Calculations with r2SCAN, carried out in VASP 6.6.1, are used to find the pressure at which ScAlO3 (C2/c) has a band gap of 4.519 eV, to within 0.004 eV. At settings other than 0, 4, 8 and 12 GPa, no runs could be done.

A first run is made at 12 GPa. It gives 4.599 eV. At the outermost setting the first result exceeds the target. The remaining candidates all lie on one side of it, so 8 GPa follows, with the result 4.573 eV. Drawing a straight line through the two most recent results gives an estimate of about -0.3 GPa. At the nearest available setting, 0 GPa, the value is 4.516 eV. The result therefore agrees with the target of 4.519 eV within the tolerance, and no further run is needed.